The question here is at which strain along [100] under uniaxial stress the minimum direct gap of Mg6ZnCdO8 (C2/m) reaches 2.55 eV, within 0.01 eV, and calculations with vdW-DF in SIESTA 5.4.2 are used to answer it. At our disposal are runs at the settings 0, +0.75, +1.5 and +2.25 % and at no others, and it is within this set that the answer has to be found.

We begin at +1.5 %, where the calculation gives 2.50 eV. The result falls short of the target. With only one run it is not yet known which way the setting should change, so a second run follows at 0 %, and it yields 2.60 eV. A straight line through the last two runs reaches the target at about +0.75 %. The nearest available setting is +0.75 %, which gives 2.55 eV. The result falls within the tolerance of the target, and the search is complete after three runs.